To find out which biaxial strain in the (0001) plane gives Al2SeS (P3m1) a mean nearest-neighbour distance of 2.3725 Å, within 0.0010 Å, we carry out a series of LDA calculations in GPAW 26.7.0. Calculations are available only at the following settings: -0.8, 0, +0.8 and +1.6 %.

A first calculation at -0.8 % yields 2.3569 Å.

With the result too low, we can rely on a simple physical fact: stretching a crystal usually moves its atoms apart. The setting that this suggests next is +0.8 %, and it gives 2.3728 Å. This is close enough to 2.3725 Å to end the search, which took two runs in total.